This section follows a search among 13 crystals that contain potassium for a minimum direct gap of 1.8 eV, within 0.1 eV, in which the candidates are calculated one at a time with PBEsol in the unnamed plane-wave code. As a starting point, the following table lists the formation energy for each candidate, as known from earlier calculations.

| candidate | structure | formation energy (eV/atom) |
|---|---|---|
| K2CrO4 | Cmcm | −2.04 |
| KNa2CuO2 | I4mm | −1.11 |
| Cs3K2AgSb2 | R-3m | −0.42 |
| KLiTa2O6 | R32 | −2.68 |
| KNbO3 | C2/m | −2.51 |
| K2TaVO6 | Fm-3m | −2.45 |
| KYPdO3 | Imm2 | −1.93 |
| KInSe2 | R-3m | −0.85 |
| Rb2KNb3O9 | P3m1 | −2.56 |
| RbKNb2O6 | R3m | −2.57 |
| K2TiWO6 | Amm2 | −2.44 |
| K2NbVO6 | Pm | −2.43 |
| K5Ba2Sb3 | I4/mmm | −0.60 |

Earlier results for crystals that contain potassium show that those with a higher formation energy mostly have a smaller minimum direct gap. This guides the choice among the candidates.

For the first candidate, K2CrO4, the minimum direct gap is found to be 3.1 eV. Being too high, this points towards a higher formation energy. The candidate KInSe2, with a formation energy of −0.85 eV/atom, gives 1.3 eV. Taking the last two results as lying on a straight line, one expects the target near a formation energy of −1.18 eV/atom. We therefore calculate KNa2CuO2, whose formation energy of −1.11 eV/atom is the closest left, and obtain 1.9 eV. This meets the target 1.8 eV within the tolerance, and the search among the crystals concludes after three runs.